### Dependence of the density of BaSr2Ti3O9 (Cmmm) on the biaxial strain in the (001) plane and search for a target value

Runs at different values of the biaxial strain in the (001) plane were performed with rigid-ion Morse in LAMMPS 22 Jul 2025 in order to bring the density of BaSr2Ti3O9 (Cmmm) to 5.289 g/cm³, within 0.008 g/cm³. The settings accessible to the calculations are restricted to -1, 0, +1 and +2 %.

Starting at -1 %, the calculation yields 5.443 g/cm³. It is known that stretching a crystal usually lowers its density. With the value so far too high, +1 % was therefore calculated next, giving 5.339 g/cm³. A straight line through the last two results reaches the target at about +2.0 %. The nearest available setting, +2 %, gives 5.285 g/cm³. This is within the tolerance of the target, 5.289 g/cm³, and the search was ended after three runs.